Finding the pressure at which LiSbO2 (P3m1) reaches a target lattice parameter a

For LiSbO2 (P3m1), the pressure giving a lattice parameter a of 3.843 Å within 0.002 Å is located with PBE+D3(BJ) calculations in the unnamed plane-wave code. Calculations are available only at 0, 1, 2 and 4 GPa.

We start at 2 GPa, which gives 3.818 Å.

The result is too low. It is known that pressure usually shortens the lattice parameters, which points to 1 GPa. The run at 1 GPa gives 3.829 Å.

A straight line through the last two runs reaches the target at about −0.3 GPa. The nearest available setting, 0 GPa, gives 3.842 Å.

The result matches the target of 3.843 Å within tolerance, and no further runs are needed.